Finding the share of P replaced by As that gives TaNbP2 (Cm) a chosen mean nearest-neighbour distance

We look for the share of P replaced by As at which the mean nearest-neighbour distance of TaNbP2 (Cm) reaches 2.5555 Å, within 0.0040 Å, using r2SCAN in GPAW 26.7.0. Only the settings 0, 16.7, 50, 83.3 and 100 % are available for runs.

We start at 83.3 % and obtain 2.5893 Å.

That is too high, and one run does not show which way to go, so a second run follows at 16.7 %. It gives 2.5398 Å.

Drawing a straight line through the last two points puts the target near 38 %. We run the closest available setting, 50 %, and get 2.5581 Å.

This lies within the tolerance of the target, so the search ends after three runs.